Aim: find which of 9 crystals of three elements has a maximum zone-centre phonon frequency without LO shift of 425.14 cm⁻¹, within 20.00 cm⁻¹. The maximum zone-centre phonon frequency without LO shift is calculated with PBEsol in VASP, one candidate at a time.

Known values of bulk modulus from earlier calculations are given in the table for each candidate.

| candidate | bulk modulus (GPa) |
|---|---|
| Ti2CuAg (P4mm) | 139 |
| SiGe5N8 (R-3m) | 244 |
| GaB2P3 (P3m1) | 123 |
| RbLaO2 (R-3m) | 72 |
| Zn3CdO4 (P-43m) | 133 |
| MgZnSe2 (Pmn2_1) | 56 |
| KScTe2 (R-3m) | 33 |
| KSbO3 (R-3) | 72 |
| TaNb3P4 (C2) | 208 |

For crystals of three elements, earlier results link bulk modulus and maximum zone-centre phonon frequency without LO shift. A higher bulk modulus mostly comes with a higher maximum zone-centre phonon frequency without LO shift. The choice below follows this.

1. The first candidate, SiGe5N8, gives 848.51 cm⁻¹.
2. The result is too high. Next is a crystal with a lower bulk modulus: GaB2P3, with 123 GPa. It gives 749.93 cm⁻¹.
3. This is too high. The next choice is KScTe2, whose bulk modulus is lower, at 33 GPa. It gives 237.15 cm⁻¹.
4. The last result is too low, so the search moves to a higher bulk modulus. RbLaO2 (72 GPa) gives 410.88 cm⁻¹.

The result is within the tolerance. This crystal is the answer. The search took four runs.